### Control of the mean nearest-neighbour distance of ZrW2MoN4 (P2/m) by biaxial strain in the (001) plane

This search seeks the biaxial strain in the (001) plane at which the mean nearest-neighbour distance of ZrW2MoN4 (P2/m) equals 2.163 Å within 0.001 Å, computed with PET-OMAD-S in UPET 0.3.1. Calculations are available only at -3, -2, -1 and 0 %.

The run at 0 % returns 2.177 Å. The value is too high. Since stretching a crystal usually moves its atoms apart, the next setting is -1 %, which gives 2.170 Å. The last two results, joined by a straight line, meet the target near -2.0 %. At -2 %, the closest available setting, the value is 2.163 Å. The result lies within tolerance, so the search stops after three runs.

All runs described above are listed below in the order performed.

| strain (%) | mean nearest-neighbour distance (Å) |
|---|---|
| 0 | 2.177 |
| -1 | 2.170 |
| -2 | 2.163 |